# Search among crystals of space group Pmm2 for a set formation energy

Search among 15 crystals of space group Pmm2 for a formation energy of -2.41 eV/atom, tolerance 0.10 eV/atom. Method: PBEsol in VASP, one candidate per run.

Earlier runs already give the mean nearest-neighbour distance for all candidates. See the table.

| candidate | mean nearest-neighbour distance (Å) |
|---|---|
| Al6Co2Ni3Cu | 2.46 |
| Cd4TeS3 | 2.56 |
| NbRe2WP4 | 2.44 |
| Ga3As2P | 2.40 |
| GaIn3Sb3N | 2.54 |
| BaTi2SnO6 | 2.00 |
| PtRu3 | 2.65 |
| GaAg6Sn | 2.86 |
| MnCoAs | 2.34 |
| TiTaSiGe | 2.58 |
| AlGa2InSbAs3 | 2.51 |
| Mg4Te3Se | 2.68 |
| CsGaSO | 2.25 |
| Cd2AgAu | 2.88 |
| Zr2AlAuO6 | 1.90 |

The choice follows a trend seen in earlier results. For crystals of space group Pmm2, those with a larger mean nearest-neighbour distance mostly have a higher formation energy.

Run 1 is PtRu3. The formation energy comes out at 0.04 eV/atom. The result is above target. We move to a smaller mean nearest-neighbour distance and pick Zr2AlAuO6 (1.90 Å). Result: -2.47 eV/atom. The target was -2.41 eV/atom. This crystal meets it, so the search stops.